Which biaxial strain in the (0001) plane brings the strain normal to the plane of FeRuBi2O6 (R3) to -3.244 %, within 0.400 %? Calculations with PBEsol, carried out in VASP, settle this. Runs are possible at -2, -1, +1 and +2 % and at no other setting.

At +1 %, the calculation yields -1.730 %.
At this stage the value is too high. Because a crystal that is stretched in a plane usually gets thinner across it, the search moves to +2 %. The result is -3.324 %.
This value is close enough to the target of -3.244 %. No further run is needed.